# Screening crystals of space group R-3m that contain mercury by elastic constant C33

Which of 9 crystals of space group R-3m that contain mercury has an elastic constant C33 of 56.8 GPa, to within 2.0 GPa? We calculate the elastic constant C33 one candidate at a time with PET-MAD-S 1.6 in UPET 0.3.1.

The volume per atom of each candidate is known from previous calculations and is given in the table.

```
candidate   volume per atom (Å³)
HgPbTe2                   31.696
HgGeTe2                   27.563
HgPbSe2                   26.546
HgPbS2                    23.818
HgCN2                     14.015
Hg2SeS                    22.532
Ac4LiHgGe2                30.355
Sr2InCdHg4                26.402
BaHgTe2                   35.523
```

Earlier results for crystals of space group R-3m that contain mercury show that those with a larger volume per atom mostly have a lower elastic constant C33. This guides the choice of candidates.

First we calculate HgGeTe2 and obtain 75.8 GPa. Too high, so we pick a larger volume per atom. For HgPbTe2, with 31.696 Å³, we get 60.4 GPa. We need a lower value, so we choose BaHgTe2 with its larger volume per atom of 35.523 Å³. It gives 52.8 GPa. To sum up the search: to reach 56.8 GPa, the wanted crystal would need a volume per atom somewhere between 31.696 Å³ and 35.523 Å³. This follows from the rule we used and from the results we already have. Among the candidates not yet tried, none has a volume per atom in that range, so we end the search here. The best we reached was 60.4 GPa, for HgPbTe2.